We look for the strain along [001] under uniaxial stress that brings the transverse strain of Si5Ge3Sn2 (Cm) to 0.21 %, with a tolerance of 0.03 %, using PBEsol calculations in GPAW. The set of available settings is limited to -1.5, -0.75, +0.75 and +1.5 %.

A first run at -1.5 % yields 0.29 %. Our value is too high. It is known that a crystal that is stretched in one direction usually shrinks across it, so the search continues with +0.75 %. This gives -0.14 %. A linear estimate from the last two runs puts the target at about -1.08 %. The nearest setting we can use is -0.75 %, giving 0.14 %. No available setting meets the target. The results for the neighbouring settings -1.5 % and -0.75 % bracket 0.21 %, yet both lie outside the tolerance. The best we can do is -0.75 %, which gives 0.14 %, and linear interpolation puts the target at roughly -1.10 %.